Among 9 crystals of the Cu3Au type, we look for one with a lattice parameter a of 3.66 Å within 0.05 Å. MACE-MPA-0 calculations in MACE handle one candidate after the other. Below, we list the mean atomic mass that is already known for each candidate.

```
candidate	mean atomic mass (u)
GaNi3	61
CoRh3	92
TaRh3	122
AgIr3	171
SrPb3	177
Fe3Ni	57
InAu3	176
Li3Hg	55
LuTl3	197
```

The search draws on a trend from earlier results: crystals of the Cu3Au type with a higher mean atomic mass mostly have a larger lattice parameter a.

For AgIr3, the first candidate, the calculation yields 3.90 Å. That is too high, so the next candidate has a lower mean atomic mass: TaRh3, at 122 u. It gives 3.90 Å. The result exceeds the target. We pick GaNi3, with a lower mean atomic mass of 61 u, and obtain 3.58 Å. The last two results, joined by a straight line, point to a mean atomic mass of about 76 u. Of the candidates left, CoRh3 lies closest with 92 u. It gives 3.79 Å. The search ends without a match. The results so far and the rule that guides the search indicate that the wanted crystal should have a mean atomic mass between 61 u and 92 u, but no untried candidate falls in that range. The closest result is that of GaNi3, at 3.58 Å.